The biaxial strain in the (001) plane at which the in-plane stress of ScTaAl2 (Pmn2_1) equals 1.65 GPa within 0.30 GPa is sought. Calculations are carried out with PBEsol in GPAW 26.7.0. Runs are restricted to the settings -2, -1, +1 and +2 %.

The first run is made at +2 % and gives 2.65 GPa. The next setting is +1 %, since the value so far is too high and more stretching needs more tensile stress. The run with +1 % returns 1.46 GPa.

With this result inside the tolerance, the search is complete after two runs. The setting at which exactly 1.65 GPa would be reached is estimated at about +1.16 % by interpolating between the runs.